## Which of the crystals that contain silver has the wanted minimum optical phonon frequency

HSE06 calculations in the unnamed code are used to find, among 15 crystals that contain silver, one with a minimum optical phonon frequency of 46.5 cm⁻¹. A result within 3.0 cm⁻¹ counts as a match. Candidates are calculated one by one. Below is the volume per atom for every candidate. These values were calculated earlier.

| candidate | structure | volume per atom (Å³) |
|---|---|---|
| SrAgGe3 | I4mm | 22.1 |
| LiAl2AgS4 | I-4 | 20.6 |
| Ag5Sn | R32 | 18.6 |
| In2CuAgS4 | I-4 | 23.1 |
| AgPt | P4/nmm | 16.2 |
| LiAgB2Se4 | I-4 | 18.4 |
| AgInTe2 | I-42d | 34.2 |
| In5Ag | P4/mmm | 24.8 |
| LiAgB2Te4 | I-4 | 23.6 |
| LiAgB2O4 | I-4 | 8.5 |
| LiAgB2S4 | I-4 | 15.4 |
| InAgGeSe4 | I-4 | 27.0 |
| In2Ag | antifluorite | 24.6 |
| Zr3Ag | I4/mmm | 21.4 |
| Al4Ni3Ag | Cmmm | 12.8 |

Earlier results for crystals that contain silver show that a larger volume per atom mostly goes with a lower minimum optical phonon frequency. This guides the choice of candidates.

The first run is for SrAgGe3. Its minimum optical phonon frequency is 70.0 cm⁻¹. This is too high. A crystal with a larger volume per atom is next: InAgGeSe4, with 27.0 Å³. It gives 46.9 cm⁻¹. The search ends with this crystal, after two runs. Its result is within the tolerance.